This search determined the biaxial strain in the (111) plane at which the maximum zone-centre phonon frequency without LO shift of Si (diamond) equalled 518.15 cm⁻¹ within 1.00 cm⁻¹, using PBEsol in ABINIT 10.8.3. Calculations could be carried out only at -2, -1, 0, +1 and +2 %.

At 0 %, the starting point, the result was 509.39 cm⁻¹.

Because the value was too low and the direction of change was not yet known, -1 % was tried next, with a result of 518.56 cm⁻¹. The result lay within the tolerance around the target of 518.15 cm⁻¹, so no further run was made.